For CdSnBr4 (C2/m), the volume per atom should come to 37.069 Å³, within 0.300 Å³. Calculations with rev-vdW-DF2 in VASP 6.6.1 determine the share of Br replaced by I needed. Calculations are available only at the following settings: 0, 25, 50, 75 and 100 %.

Starting at 100 %, the run gives 38.430 Å³.

Starting at an extreme setting gave a value above the target. The remaining candidates therefore all lie on one side, and 75 % is tried next. The result is 36.913 Å³. With this value inside the tolerance, no further runs are needed.